Among 10 crystals of space group Cmm2, which one has a formation energy of -0.884 eV/atom, to within 0.060 eV/atom? Each candidate is calculated in turn with PBEsol, using VASP.

Earlier calculations give the mean nearest-neighbour distance of each candidate, as listed in the table below.

| candidate | mean nearest-neighbour distance (Å) |
|---|---|
| Zr2V3W4Mo | 2.6069 |
| Cr5W3 | 2.4623 |
| SiGePb2O8 | 1.8932 |
| ZnCd3Se2S2 | 2.4452 |
| Ti2TaVS8 | 2.3308 |
| Hf2TiVO8 | 1.9544 |
| Ta5W3 | 2.7460 |
| FeCo2Ni2W3 | 2.5411 |
| MgZn3Se2S2 | 2.3799 |
| AlGa3Bi2As2 | 2.5552 |

For crystals of space group Cmm2, previous calculations suggest that the mean nearest-neighbour distance and the formation energy tend to rise together. We choose the next candidate on that basis.

We start with ZnCd3Se2S2. Its formation energy is calculated to be -0.612 eV/atom. This is too high, so the next candidate should have a smaller mean nearest-neighbour distance: MgZn3Se2S2, with 2.3799 Å. It gives -0.863 eV/atom. That matches the target of -0.884 eV/atom within the tolerance, and the search is complete after two runs.